**Finding the biaxial strain in the (001) plane at which Au3Pd2Pt2Rh (P2/m) reaches a target density**

At which biaxial strain in the (001) plane does the density of Au3Pd2Pt2Rh (P2/m) come to 16.994 g/cm³, within 0.020 g/cm³? This was determined from PBE calculations in VASP 6.6.1. Only the settings -3, -2, -1 and 0 % are accessible in the present set of runs.

At 0 %, the initial calculation yields 16.665 g/cm³. At this stage the result was too low. It is known that stretching a crystal usually lowers its density, so -1 % was chosen next, giving 16.826 g/cm³.

Linear estimation from the last two results places the target near -2.0 %, so we ran -2 %, which yields 16.984 g/cm³. Since this result is within the tolerance, no further runs were needed. In total, the search took three runs.

All calculations from this search appear in the following table, in the order in which they were run.

| strain (%) | density (g/cm³) |
|---|---|
| 0 | 16.665 |
| -1 | 16.826 |
| -2 | 16.984 |